Let me now determine at which strain along [110] under uniaxial stress the density of AlN (rock salt) equals 4.254 g/cm³ to within 0.006 g/cm³. I calculate it with LDA, running ABINIT. The runs I have available cover -3, -2, -1 and 0 % and nothing in between.

I begin at 0 %, which gives 4.242 g/cm³. The value so far is too low. Since stretching a crystal usually lowers its density, I move to -2 %, which gives 4.303 g/cm³. One result at -2 % and one at 0 % enclose the target. The run at -1 %, between the two, gives 4.273 g/cm³. The target 4.254 g/cm³ lies between the results for -1 % and 0 %, which are neighbouring settings, but neither is close enough. The nearer of the two is 0 %, with 4.242 g/cm³. A straight line between them would reach the target at about -0.4 %.